Search over biaxial strain in the (001) plane for In6AsP5 (C222). Target mean nearest-neighbour distance: 2.5875 Å ± 0.0007 Å. Method GFN1-xTB, program tblite. Runs are possible only at -2.4, -1.6, -0.8 and 0 %.

First run at −2.4 % gives 2.5726 Å.

Current result: too low. Because stretching a crystal usually moves its atoms apart, −0.8 % is the setting to try next. The run gives 2.5825 Å.

Straight-line estimate: +0.01 %. Next run at 0 %, the nearest available, returns 2.5873 Å.

This result is close enough to 2.5875 Å, and the search ends.